For Hf4Nb3C7 (C2/m), find the share of Nb replaced by Ta that gives a formation energy of -0.985 eV/atom, to within 0.001 eV/atom. You compute each setting with PET-MAD-S 1.6 in UPET. For this task, you pick your runs from 0, 33.3, 66.7 and 100 % and from nothing else.

At 33.3 %, the first calculation yields -0.970 eV/atom. This lies too high. To learn which way the value moves, a second run at 100 % follows, giving -0.985 eV/atom. This lies within the tolerance, so the search stops.